The problem is to find the share of In replaced by Ga at which the mean nearest-neighbour distance of In8Se5S3 (single layer) reaches 2.4270 Å, within 0.0070 Å. Calculations with PBE in GPAW 26.7.0 are used to answer it. Calculations are available only at the following settings: 0, 25, 50, 87.5 and 100 %.

The first run, at 50 %, gives 2.4815 Å.

This is too high. With a single run the direction is not yet known, so a second run is made at 100 %. It gives 2.4284 Å. This lies within the tolerance of the target, and the search ends here after two runs.